At which thickness of a film with (100) faces does the work function of TiSi (Cmmm) reach 3.892 eV, within 0.005 eV? Calculations with PBE in CP2K answer this. Calculations are available only at the following settings: 5.5, 7.3, 9.1 and 10.9 Å.

Starting at 10.9 Å, we find 3.796 eV.

The first run used a setting at one end of the available range, and its value came out too low. Only the settings on one side of it therefore remain, and the next is 7.3 Å, which gives 3.830 eV.

This is closer, but not yet close enough. Going further in the same direction, to 5.5 Å, we obtain 3.889 eV.

The target of 3.892 eV is thus met within the tolerance, and the search ends.

It is useful to see the whole sequence at once, and the table below gives each run in the order in which it was made.

```
thickness (Å)  work function (eV)
10.9                        3.796
7.3                         3.830
5.5                         3.889
```